The biaxial strain in the (010) plane at which CaMgH4 (P2_1/m) reaches a target volume per atom

We look for the biaxial strain in the (010) plane that brings the volume per atom of CaMgH4 (P2_1/m) to 10.597 Å³ within 0.020 Å³, using PET-OMat-S in UPET. Only -2.25, -1.5, -0.75 and 0 % are available as settings for the runs.

The search begins at 0 %, which gives 10.703 Å³.

We know that stretching a crystal usually gives it more volume. With the current value too high, this points to -1.5 %, which yields 10.474 Å³.

The linear estimate from the last two runs points to about -0.69 %. We run at -0.75 %, the closest available setting, and obtain 10.585 Å³.

This matches the target 10.597 Å³ within the tolerance, so no further run is needed. The search uses three runs.